### Target lattice parameter a for GaSe (P-6m2): search over share of Ga replaced by Ge

The aim is to find the share of Ga replaced by Ge at which the lattice parameter a of GaSe (P-6m2) reaches 3.7869 Å, within 0.0010 Å. This is determined by calculations with PBE+D3(BJ) in the unnamed plane-wave code. Calculations are available only at the following settings: 0, 2.78, 6.25 and 25 %.

At 25 %, the first run yields 3.8242 Å. The first run used the extreme setting at one end of the available range, and its value was already too high. Only settings on one side of it could therefore bring the value down, and the next run used 2.78 %, which gave 3.7830 Å. A straight line through the last two runs reaches the target at about 4.9 %. The nearest available setting is 6.25 %, which gives 3.7862 Å. This lies within the tolerance of the target value, and the search ends here.